The target is a density of 4.16 g/cm³ for CsVF4 (P-62m), with a tolerance of 0.01 g/cm³. The setting varied is the share of V replaced by Cr. Each run uses PBEsol in the unnamed code. Calculations are available only at 0, 33.3, 66.7 and 100 %.

The search starts at 33.3 %. The result is 4.19 g/cm³.

The target is lower than this. To learn which way to go, a second run is made at 0 %. It yields 4.16 g/cm³.

The tolerance is met. The search took two runs in total.